My aim is a crystal among 15 indium-doped crystals with a change in volume per atom of 1.15 %, give or take 0.20 %. I run PET-MAD-S 1.6 calculations in UPET for one candidate after another. The table below gives the distance to the site's neighbours of each candidate, as known from earlier calculations.

| candidate | crystal structure | defect | mean distance to neighbours (Å) |
|---|---|---|---|
| GaAl3As4 | Pm | In-doped, cell of 32 atoms | 2.6144 |
| LiAg2Sn | Heusler | In-doped, cell of 32 atoms | 2.8484 |
| SiGe | I-4m2 | In-doped, cell of 30 atoms | 2.5658 |
| Cr3Si | Pm-3n | In-doped, cell of 32 atoms | 2.6140 |
| Si3GeO8 | Cmmm | In-doped, cell of 24 atoms | 2.0506 |
| AlGa3O6 | R3 | In-doped, cell of 40 atoms | 2.1230 |
| VAl3 | I4/mmm | In-doped, cell of 36 atoms | 2.7991 |
| ScHf3Al12 | P4mm | In-doped, cell of 32 atoms | 2.9618 |
| Mg2Pb | antifluorite | In-doped, cell of 24 atoms | 3.0374 |
| Zn5Te3Se2 | R3m | In-doped, cell of 30 atoms | 2.7761 |
| Cu3Se2 | P-42_1m | In-doped, cell of 30 atoms | 2.7091 |
| Sb | R-3m | In-doped, cell of 32 atoms | 2.9578 |
| Cu5AgSn2 | Pmm2 | In-doped, cell of 32 atoms | 2.9312 |
| Si3Ge3SnC | Pmm2 | In-doped, cell of 32 atoms | 2.5998 |
| AlAu4 | R-3m | In-doped, cell of 35 atoms | 2.9247 |

For indium-doped crystals, the change in volume per atom is mostly smaller where the distance to the site's neighbours is larger, according to earlier results. This guided my choice.

1. The first candidate is In-doped SiGe, with a change in volume per atom of 2.01 %.
2. Since the result is too high, I moved to In-doped Cu3Se2, whose distance to the site's neighbours is larger at 2.7091 Å. The result is 3.18 %.
3. The rule of thumb failed for In-doped Cu3Se2, whose result moved away from the target. The distance to the site's neighbours alone does not settle it, so the search continues. Since the result is too high, I moved to In-doped ScHf3Al12, whose distance to the site's neighbours is larger at 2.9618 Å. The result is 1.15 %.

This is the crystal I was looking for, so the search ends after three runs.